The task is to find the biaxial strain in the (001) plane at which Zr6TiGeO16 (C2) has a mean nearest-neighbour distance of 1.9671 Å, to within 0.0009 Å, using calculations with PBE in VASP. For this task, the runs have been set up at -3.6, -2.4, -1.2 and 0 % and at no other settings.

The first calculation, at 0 %, yields 1.9734 Å. Since the value is too high and stretching a crystal usually moves its atoms apart, there is no need to test settings on the other side. The next run, at −1.2 %, produces 1.9687 Å. Since the last step helped but fell short, we take a further step to −2.4 %. The result is 1.9643 Å. Since −2.4 % and −1.2 % are neighbouring settings and neither of their results comes within the tolerance of the target, there is nothing left to try, even though the target of 1.9671 Å lies between them. We therefore record −1.2 %, with 1.9687 Å, as the closest setting, and note that linear interpolation puts the target at about −1.6 %.